Searching crystals that contain tungsten for a target Fermi velocity

The candidates are 10 crystals that contain tungsten, and the target is a Fermi velocity of 2.3 ×10⁵ m/s, within 0.1 ×10⁵ m/s. Calculations with WC in Elk 10.4.9 treat them one at a time. Structural relaxation preceded these calculations and used PBEsol. Each candidate comes with a known mean atomic mass, listed here.

| candidate | mean atomic mass (u) |
|---|---|
| WP (NiAs type) | 107 |
| NbW (CsCl type) | 138 |
| W2C (CdI2 type) | 127 |
| WSi (CsCl type) | 106 |
| WMo (Imma) | 140 |
| NbWCN (P3m1) | 76 |
| WP (rock salt) | 107 |
| TiWN2 (P-6m2) | 65 |
| WP (WC type) | 107 |
| InW3 (Fm-3m) | 167 |

Within crystals that contain tungsten, those with a higher mean atomic mass have mostly shown a higher Fermi velocity in earlier results, and the selection follows this rule.

First, NbW is calculated, giving a Fermi velocity of 8.5 ×10⁵ m/s. A value that is too high calls for a lower mean atomic mass, so TiWN2, whose mean atomic mass is 65 u, is calculated next, giving 2.4 ×10⁵ m/s. This is the crystal sought, and the search ends.